At which biaxial strain in the (110) plane does Si (diamond) have a minimum direct gap of 2.10 eV, within 0.02 eV? We answer this question with PBEsol calculations in SIESTA. We can only run the calculations at 0, +0.75, +1.5 and +2.25 %.

At 0 %, our first run yields 2.50 eV.

I start at one end of the range, and the result is too high. This leaves settings on one side only. With +1.5 %, the value becomes 2.23 eV.

Drawing a straight line through the last two results, we place the target at about +2.22 %. At +2.25 %, the nearest setting we can use, the result is 2.10 eV.

Since the value is within the tolerance, the search ends.

Here are all the runs described above, listed from first to last:

\begin{tabular}{lr}
\hline
strain (\%) & minimum direct gap (eV) \\
\hline
0 & 2.50 \\
1.5 & 2.23 \\
2.25 & 2.10 \\
\hline
\end{tabular}